Search over biaxial strain in the (001) plane for TaNb2CN2 (Imm2). Target volume per atom: 10.40 Å³ within 0.03 Å³. Each run is a PBEsol calculation in VASP. The available settings are -3, -1.5, 0, +1.5 and +3 %. No others can be run.

At 0 %, the first calculation gives 10.72 Å³.

The value so far is too high. It is known that stretching a crystal usually gives it more volume. So the next setting is -1.5 %. It gives 10.57 Å³.

The last two points on a straight line give about -3.2 % for the target. The run goes to -3 %, the nearest option, and gives 10.41 Å³.

This is close enough. The search is complete after three runs.